The question is which biaxial strain in the (001) plane brings the Debye temperature of Be2C (antifluorite) to 1635.06 K within 5.00 K. It is answered by runs with PBEsol in Quantum ESPRESSO 7.5. Results can be obtained at -1.6, -0.8, 0, +0.8 and +1.6 % only.

The search begins at -1.6 %, which gives 1741.76 K. The first run used an end setting. Its result is too high. So the remaining candidates all lie on one side. The run at -0.8 % comes next. It yields 1715.71 K. By a straight line through the last two results, the target lies at about +1.68 %. The nearest setting available is +1.6 %. There the result is 1632.99 K. This meets the target of 1635.06 K. The search took three runs.